The question addressed is which of 9 point defects in crystals that contain molybdenum reaches a change in volume per atom of 4.4 %, within 0.2 %. The change in volume per atom is obtained candidate by candidate from PBE+D3(BJ) calculations in GPAW.

Earlier calculations provide the distance to the site's neighbours for every candidate, as given in the following table.

```
candidate   crystal structure                      defect  mean distance to neighbours (Å)
NbW2MoSe8                Pmm2  Cl-doped, cell of 24 atoms                             2.47
TaMo3Te2S6              P-6m2  Bi-doped, cell of 36 atoms                             2.91
Mo2Te2SeS                P3m1  Bi-doped, cell of 24 atoms                             2.81
TaMoS4                  P-6m2                    6.25% As                             2.64
Mo4Se5S3                   Pm                      20% As                             2.54
Mo4Te4Se3S               P3m1  Bi-doped, cell of 36 atoms                             2.88
MoSeS                   P-3m1  Sb-doped, cell of 36 atoms                             2.72
MoTeSe                   Pmma  Bi-doped, cell of 24 atoms                             2.93
ReMoSn2S8                Pmm2  Bi-doped, cell of 24 atoms                             2.73
```

In earlier results for point defects in crystals that contain molybdenum, the crystals with a larger distance to the site's neighbours mostly also have a larger change in volume per atom. The search makes use of this.

1. The first candidate is Bi-doped TaMo3Te2S6, with a calculated change in volume per atom of 0.1 %.
2. The value is below the target. A larger distance to the site's neighbours is therefore sought, and Bi-doped MoTeSe (2.93 Å) is calculated next, giving 4.4 %.

The search among the crystals is therefore complete, with this crystal meeting the target of 4.4 %.